Among 12 crystals that contain antimony, the crystal with a mean nearest-neighbour distance of 2.925 Å, within 0.030 Å, was searched for by calculating candidates individually with PBEsol in VASP.

Below, the candidates are listed together with their previously known mean atomic mass.

| candidate | mean atomic mass (u) |
|---|---|
| ErSbO4 (I-4m2) | 59 |
| YSbTeSe (R3m) | 104 |
| InAu3BiSb (Cmme) | 173 |
| Li2NbSbSe6 (R-3) | 70 |
| In4BiSbP2 (Pm) | 106 |
| ScNiSb (half-Heusler) | 75 |
| AlIn7Sb2As6 (Pm) | 95 |
| Nb4SbAsP2 (Pc) | 79 |
| Li5SbO (F-43m) | 25 |
| Ta2AgSb3 (P-4m2) | 139 |
| AlIn2Sb2P (P3m1) | 89 |
| Au12Sn3Sb (Fmm2) | 178 |

Among crystals that contain antimony, earlier results show that a higher mean atomic mass generally goes with a larger mean nearest-neighbour distance. This trend guided the choice of candidates. We began with InAu3BiSb, for which the mean nearest-neighbour distance was calculated to be 2.796 Å. Since the value was too low, Au12Sn3Sb was calculated next, its mean atomic mass of 178 u being higher. The result was 2.915 Å. As the value lies within the tolerance, this is the crystal sought, found after two runs.